# Among films with (10-10) faces, a crystal with the wanted density of states near the Fermi level

One candidate at a time, PBEsol calculations in Quantum ESPRESSO give the density of states near the Fermi level of 12 films with (10-10) faces, with the aim of reaching 0.309 states/eV per atom within 0.050 states/eV per atom.

The table below collects the mean nearest-neighbour distance of the candidates, as found in earlier calculations.

| candidate | crystal structure | film | mean nearest-neighbour distance (Å) |
|---|---|---|---|
| TiPdGe(10-10) | P-62m | 7.6 Å | 2.5329 |
| Ti2InN3(10-10) | P-3m1 | 10.6 Å | 1.9841 |
| MoN(10-10) | P6_3/mmc | 4.9 Å | 2.0683 |
| FeNi(10-10) | R-3m | 3.6 Å | 2.3806 |
| NiPd(10-10) | R-3m | 5.4 Å | 2.4784 |
| Ir(10-10) | hcp | 11.8 Å | 2.6587 |
| Ta3NbC2(10-10) | – | 11 Å, Nb at the surface | 2.1458 |
| Ba2TiNbS6(10-10) | P-3m1 | 5.8 Å | 2.5666 |
| LaZnNi(10-10) | P-62m | 18.5 Å | 2.6766 |
| Ta3WC2(10-10) | – | 11 Å, W at the surface | 2.1313 |
| TaN(10-10) | P-62m | 16.4 Å | 2.0726 |
| NbSiC2(10-10) | P6_3mc | 11.1 Å | 1.9085 |

The search is guided by earlier results for films with (10-10) faces, in which those with a larger mean nearest-neighbour distance mostly also have a higher density of states near the Fermi level. The first result is that of LaZnNi(10-10): 0.747 states/eV per atom. This is above the target, and FeNi(10-10) is chosen next for its smaller mean nearest-neighbour distance of 2.3806 Å. It yields 1.176 states/eV per atom. The result for FeNi(10-10) moved away from the target, against the rule of thumb, so the mean nearest-neighbour distance is not all that counts. The search continues. With the value too high, a candidate with a smaller mean nearest-neighbour distance follows. NbSiC2(10-10), whose mean nearest-neighbour distance is 1.9085 Å, gives 0.261 states/eV per atom. This is the crystal sought, since its result meets the target of 0.309 states/eV per atom.